Target: a minimum direct gap of 0.4 eV, within 0.1 eV, among 13 crystals of space group R3m. Candidates are computed one by one using LDA in Quantum ESPRESSO. These calculations use structures relaxed with r2SCAN. The known mean atomic mass of each candidate:

```
candidate   mean atomic mass (u)
Al5B2N7                       18
NaGeI3                        95
WSiSn2O8                      48
CsClO3                        43
SiC                           20
TlGeI3                       132
Si9Ge                         33
GeSnTeSe                      99
InGe3H3O6                     33
ZnCd3Te3Se                   108
InSiP                         58
Al3Ga2As5                     60
ZnCd4Se2S3                    77
```

For crystals of space group R3m, earlier results mostly pair a higher mean atomic mass with a smaller minimum direct gap, and this guides the search. The search begins with NaGeI3, at 1.1 eV. Above the target, hence ZnCd3Te3Se next, whose mean atomic mass of 108 u is higher. Result: 0.2 eV. From a straight line through the last two points, the mean atomic mass should be near 105 u. We choose GeSnTeSe, with 99 u, and obtain 0.4 eV. That is within tolerance. This crystal is the one looked for, and the search ends.